In this search, the setting that changes is the biaxial strain in the (001) plane, and the goal is a density of states near the Fermi level of 0.547 states/eV per atom for FeNi (P4/mmm), within 0.005 states/eV per atom. All runs use r2SCAN in VASP. The atomic positions and cell shapes come from an earlier relaxation with PBEsol, a different method from the one used for the values themselves. The calculations can only be carried out at a fixed set of settings, namely -2, -1, 0, +1 and +2 %.

We begin at 0 %, which gives 0.566 states/eV per atom. Since the result lies above the target and one run says nothing about the trend, a second run follows at -1 %. The result is 0.545 states/eV per atom. That result lies within the tolerance, and the search ends here, after two runs. Between the calculated points, the exact value of 0.547 states/eV per atom would fall at roughly -0.90 %.